I search for the pressure that gives Si5Ge4Sn (R3m) a mean nearest-neighbour distance of 2.424 Å (tolerance 0.002 Å), calculating with MACE-MPA-0 in MACE. Runs are possible at 0, 1, 2 and 4 GPa only, so I have to work with those points.

Run 1, at 0 GPa, gives 2.435 Å.

The last result is too high, and pressure usually brings the atoms closer together. I therefore chose 2 GPa as the next setting. Result: 2.415 Å.

Taking the last two points as a straight line puts the target at roughly 1.1 GPa, so I go to 1 GPa, the nearest setting. It gives 2.425 Å.

This is close enough to 2.424 Å, and the search ends.